## How the thickness of a film with (001) faces changes the mean nearest-neighbour distance of Mg (fcc)

In this example we search for a value of the thickness of a film with (001) faces. At that value, the mean nearest-neighbour distance of Mg (fcc) should be 3.158 Å, give or take 0.001 Å. We use PET-OMAD-S in UPET 0.3.1 for every run. Keep in mind that only a few settings are available. They are 6.8, 11.3, 15.8 and 20.3 Å.

Let us start with 20.3 Å. The result is 3.161 Å. The first run sat at one end of the range of settings, and its result came out too high. That leaves settings on one side only. The next run, at 11.3 Å, gives 3.155 Å. The target lies between the results at 11.3 Å and 20.3 Å. So we try 15.8 Å, which lies between them. It gives 3.158 Å. This value lies within the tolerance. The search ends after three runs.